To find which of 12 crystals of space group C2/m has a minimum direct gap of 1.54 eV within 0.10 eV, I calculated the candidates one by one with HSE06 in the unnamed plane-wave code. Earlier calculations provide the mean nearest-neighbour distance for each candidate, as listed in the following table.

```
candidate  mean nearest-neighbour distance (Å)
MgSb2O6                                   1.93
Ca5SeS4                                   2.85
Mg2V2O7                                   1.76
Mg5SeS4                                   2.58
SnPb3Se4                                  3.04
BaC2                                      1.82
HfCu2Se3                                  2.44
In2Ge2O7                                  1.81
AlWO4                                     1.90
CdSn5S6                                   2.74
In2S3                                     2.48
Pb5SeS4                                   2.98
```

Among crystals of space group C2/m, a larger mean nearest-neighbour distance has mostly gone with a smaller minimum direct gap in earlier results, and I chose candidates accordingly. The first candidate is Pb5SeS4, whose minimum direct gap comes out as 0.85 eV. Since the result falls short of the target, the next candidate has a smaller mean nearest-neighbour distance. I took CdSn5S6 (2.74 Å) and obtained 0.73 eV. Contrary to expectation, CdSn5S6 ends up further from the target, a reminder that the mean nearest-neighbour distance is not all that counts. I continued from this point. Since the result falls short of the target, the next candidate has a smaller mean nearest-neighbour distance. I took HfCu2Se3 (2.44 Å) and obtained 1.55 eV. That is within the tolerance of the target, and I stopped the search at this crystal.